The task is to find, among 13 crystals that contain gold, a crystal whose formation energy is −2.135 eV/atom within 0.090 eV/atom. I run RPA@r2SCAN in VASP for one candidate after another. All calculations start from structures relaxed with another method, r2SCAN. Below is the mean atomic mass of all candidates, known before the search.

| candidate | structure | mean atomic mass (u) |
|---|---|---|
| AuPt3 | Cmmm | 195.55 |
| TiGaAu | half-Heusler | 104.85 |
| In3Au | Fm-3m | 135.36 |
| InAu3 | Fm-3m | 176.43 |
| HfGaAu | half-Heusler | 148.39 |
| CoAuSn2 | P-3m1 | 123.33 |
| AuSn | CsCl type | 157.84 |
| YAuO2 | R-3m | 79.47 |
| AuSn | NiAs type | 157.84 |
| AuRh3 | Cmmm | 126.43 |
| Al2AgAuO4 | P-6m2 | 52.85 |
| BaAu5 | P6/mmm | 187.03 |
| HfAlAu | half-Heusler | 134.15 |

For crystals that contain gold, a higher mean atomic mass has mostly gone with a higher formation energy in earlier results, and this guides my choice. Starting with InAu3, I find −0.100 eV/atom. This is too high, so I take a crystal with a lower mean atomic mass next: Al2AgAuO4, whose mean atomic mass is 52.85 u. It gives −2.166 eV/atom. It matches the target of −2.135 eV/atom within the tolerance, so this is the crystal I was looking for.